**Matching a target maximum zone-centre phonon frequency without LO shift within crystals of four elements**

Which of 12 crystals of four elements has a maximum zone-centre phonon frequency without LO shift of 840 cm⁻¹, within 20 cm⁻¹? Runs with r2SCAN+D4 in the unnamed plane-wave code test one candidate at a time. Known values of volume per atom from earlier calculations are given in the table for each candidate.

```
candidate,volume per atom (Å³)
Mg2InAgS4 (I-42m),23.344
Bi2SBr2O (P-4m2),23.608
Al4CN2O (I-42m),10.711
MgGaInO4 (Imma),11.481
KMg2InS4 (I-42m),24.657
Bi2SCl2O (P-4m2),21.741
GaInSeS (P3m1),25.519
Ga3InTeSe3 (P3m1),27.341
Na2TlAgO2 (I4mm),17.207
Ga4TeSe2S (P3m1),25.300
AgBiSbI (R3m),31.452
AgBiAsI (R3m),28.380
```

Among crystals of four elements, a larger volume per atom mostly goes with a lower maximum zone-centre phonon frequency without LO shift, according to earlier results. We use this to choose the next candidate.

The search starts with AgBiSbI. Result: 158 cm⁻¹. This is too low. The next choice is Al4CN2O, whose volume per atom is smaller, at 10.711 Å³. It gives 844 cm⁻¹. It meets the target of 840 cm⁻¹ within the tolerance. The search stops after two runs.